Calculations with HSE06+D3, carried out in VASP, were used to determine the pressure at which the density of CO2 (Pbcn) equals 2.035 g/cm³ within 0.040 g/cm³. Calculations are available only at the following settings: 0, 2, 4 and 8 GPa.

A first calculation at 2 GPa gives 1.865 g/cm³. As pressure raises the density, and the value obtained so far was too low, the search continued with 8 GPa. The result was 2.275 g/cm³.

A linear estimate from the last two results places the target near 4.5 GPa. The closest setting, 4 GPa, gives 2.033 g/cm³. This value lies within the tolerance of the target, and the search stops after three runs.